This section looks for the strain along [001] under uniaxial stress that gives HfTaN2 (Amm2) a density of 14.63 g/cm³, allowing a tolerance of 0.01 g/cm³. The calculations were carried out with PBEsol in the unnamed code. The calculations were limited to the settings 0, +1, +2 and +3 %. Any answer therefore refers to one of these values rather than to a point in between.

I started at +3 %, which gives 14.55 g/cm³. It is known that stretching a crystal usually lowers its density. As the result up to this point was too low, this pointed towards +2 %, which gave 14.63 g/cm³. This lies close enough to the target of 14.63 g/cm³, and the search was therefore stopped after two runs.